### Mean nearest-neighbour distance of GeTe (R3m) as a function of share of Ge replaced by Pb

The aim is to find the share of Ge replaced by Pb at which GeTe (R3m) has a mean nearest-neighbour distance of 2.8976 Å, within 0.0100 Å. Method: PET-OMAD-S in UPET. Runs are possible only at the following settings: 0, 25, 50, 75 and 100 %.

The first run, at 75 %, gives 2.9949 Å. The result is too high, and a single run cannot tell which way to move. At 25 % it is 2.8695 Å. Since the target falls between 25 % and 75 %, a run at 50 % follows. It gives 2.8939 Å. That result is close enough to 2.8976 Å. The search stops after three runs. An interpolation between the runs gives about 50.9 % for exactly 2.8976 Å.